Selecting from crystals that contain sulfur by effective hole mass

To find an effective hole mass of 1.6 mₑ within 0.1 mₑ among 8 crystals that contain sulfur, candidates are calculated one at a time with TPSS in VASP. Prior to these calculations, the structures were relaxed with r2SCAN+D3(BJ). Previously calculated band gaps of the candidates are given in the table below.

```
candidate	band gap (eV)
In4Se3S (Cm)	0.674
HfSn3S8 (C2/m)	0.683
WMoS6 (P4cc)	0.941
ZrHf2Se4S2 (Cm)	0.663
HfSnSe3S (P3m1)	0.368
Sn2Se3S (Pc)	0.794
In3TeSeS (Cm)	0.677
W3MoS12 (P4)	0.876
```

Earlier results for crystals that contain sulfur show that those with a larger band gap mostly have a larger effective hole mass, which guides the choice.

1. We start with ZrHf2Se4S2, whose effective hole mass comes out as 0.3 mₑ.
2. This is too low, so a crystal with a larger band gap follows: WMoS6 (0.941 eV), which gives 1.5 mₑ.

This crystal matches the target of 1.6 mₑ within tolerance and is the one sought, found after two runs.